The question here is which of 11 crystals that contain manganese has a shear modulus of 27.5 GPa, within 4.0 GPa. The shear modulus is calculated with PBEsol in VASP, one candidate at a time. Earlier calculations provide the volume per atom for all candidates. They are collected here.

\begin{tabular}{lr}
\hline
candidate & volume per atom (Å³) \\
\hline
MnCoIrSi (F-43m) & 12.2 \\
Ba2MnTeO6 (Fm-3m) & 13.6 \\
MnNi2Sn (Heusler) & 13.2 \\
MnPtP (half-Heusler) & 16.1 \\
Mn3Pd (Cu3Au type) & 11.4 \\
MnPdSb (half-Heusler) & 19.1 \\
La2MnCdO6 (R-3) & 12.7 \\
MnF2 (P4\_2/mnm) & 12.9 \\
MnCdTeSe (R3m) & 29.0 \\
Mn6ZnGeC2 (P4/mmm) & 10.7 \\
MnNiSb (half-Heusler) & 16.4 \\
\hline
\end{tabular}

The choice is guided by what earlier results show for crystals that contain manganese: where the volume per atom is larger, the shear modulus is mostly lower.

For the first candidate, MnNiSb, the shear modulus comes out as 55.6 GPa.

The result lies above the target, so the search moves to a larger volume per atom. MnPdSb, at 19.1 Å³, gives 26.2 GPa.

This crystal meets the target of 27.5 GPa, and the search stops after two runs.